Among 9 crystals that contain bismuth, one is sought whose band gap equals 3.7 eV to within 0.1 eV. Candidates are calculated one by one with HSE06@PBE in GPAW. All structures had been relaxed with PBE+D3(BJ) before these calculations. The candidates and their known mean atomic masses are listed here.

| candidate | structure | mean atomic mass (u) |
|---|---|---|
| BiSbSe3 | Pnma | 113.5 |
| Bi2Te2O | P4/nmm | 137.8 |
| AuBiAsBr | R3m | 140.2 |
| Zn3Bi2S2Cl8 | C2/m | 64.1 |
| Bi3SbTe3SeS2 | Cm | 127.5 |
| BiSbS3 | Pnma | 85.4 |
| Bi3SbTe6 | Cm | 151.4 |
| BiCl3 | P-3 | 78.8 |
| Bi5SbTe9 | Cm | 154.3 |

In earlier results for crystals that contain bismuth, the mean atomic mass and the band gap mostly move in opposite directions: a higher mean atomic mass comes with a smaller band gap. The search uses this.

The first candidate is Bi3SbTe6. Its band gap comes out as 0.4 eV. The value lies below the target. Next comes Zn3Bi2S2Cl8, which has a lower mean atomic mass, namely 64.1 u, and gives 3.7 eV. The result matches the target of 3.7 eV within the tolerance. This crystal is the one looked for.